This study addressed the biaxial strain in the (0001) plane required for a density of 10.894 g/cm³ in CuAu2Sn3 (P6_3/mmc), within 0.020 g/cm³. The density was calculated with PBEsol using VASP. Only the settings -2.25, -1.5, -0.75 and 0 % were available for the calculations.

The first run, at 0 %, gave 10.697 g/cm³.

Because stretching a crystal usually lowers its density and the last result was too low, the search proceeded to −1.5 %. This run gave 10.904 g/cm³. This value fell within the tolerance, so the search was concluded after two runs.